My question here is which of 12 crystals that contain oxygen reaches a band gap of 3.746 eV, with a tolerance of 0.200 eV. I answered it by calculating candidates one after another with r2SCAN+rVV10 in VASP 6.6.1. The atomic positions and cell shapes are those obtained by an earlier relaxation with r2SCAN. The candidates and their known mean atomic masses are as follows.

\begin{tabular}{lrr}
\hline
candidate & structure & mean atomic mass (u) \\
\hline
SnPbO3 & cubic perovskite & 74.8 \\
Ba2SnPbO6 & P4/mmm & 69.7 \\
VWO5 & I4mm & 45.0 \\
MgZnO2 & Pna2\_1 & 30.4 \\
YGaIn2O6 & P-6m2 & 48.4 \\
MgCdSiGeO6 & R3 & 33.3 \\
BaCaTa2O6 & P4/mmm & 63.5 \\
Li2SeO4 & P2\_1/c & 22.4 \\
AlGaO3 & R3c & 28.9 \\
HfSn3O8 & I-42m & 55.2 \\
NaInO2 & I-42d & 42.5 \\
Ca2SiO4 & Pnma & 24.6 \\
\hline
\end{tabular}

My choice is guided by earlier results for crystals that contain oxygen, in which those with a higher mean atomic mass mostly show a smaller band gap.

A first calculation, for AlGaO3, gives 4.768 eV. Since the value exceeds the target, the next candidate should have a higher mean atomic mass. I chose NaInO2 (42.5 u) and obtained 1.867 eV. The straight line through the previous two points meets the target at a mean atomic mass near 33.7 u. I chose MgCdSiGeO6, at 33.3 u, as the nearest remaining candidate and found 3.808 eV. The search is over: this is the crystal that meets the target of 3.746 eV.